Target for Mo4Te6SeS (Pm): a density of 7.74 g/cm³, within 0.01 g/cm³. I change the strain along [010] under uniaxial stress and calculate each setting with PBE+D3(BJ) in VASP 6.6.1. I can only run the calculations at -1, -0.5, 0, +0.5 and +1 %.

Run 1 at 0 %: 7.72 g/cm³. The current value is too low, and stretching a crystal usually lowers its density. That points me to −1 %, which came out at 7.77 g/cm³. Drawing a straight line through the last two points puts the target near −0.40 %. At −0.5 %, the nearest available, the result is 7.74 g/cm³. This is within tolerance, so the search ends after three runs.